At which biaxial strain in the (001) plane does the strain normal to the plane of YH3 (Fm-3m) reach −2.3 %, within 0.4 %? We answer this with PBEsol calculations in the unnamed plane-wave code. Only -2.4, -1.2, +1.2 and +2.4 % are available as settings for the runs.

Our first run uses −2.4 % and returns 4.4 %.

With the value too high, we turn to +1.2 %, because a crystal that is stretched in a plane usually gets thinner across it. This run gives −2.1 %. This meets the target of −2.3 % within the tolerance, which ends the search after two runs.